The refractive index of La2O3 (P-3m1) depends on the share of La replaced by Y, and PBEsol runs in the unnamed plane-wave code are used to find where it reaches 2.209, within 0.004. Calculations can be performed at 0, 25, 50, 75 and 100 % only.

Starting at 50 %, the run returns 2.169. Too low, but a single run cannot show which way to move. The second run, at 75 %, yields 2.150. The direction was wrong. A run at 25 %, on the opposite side, gives 2.194. Drawing a straight line through the last two results puts the target near 8 %. The next run uses 0 % and gives 2.211. This value is close enough to the target, and the search stops here.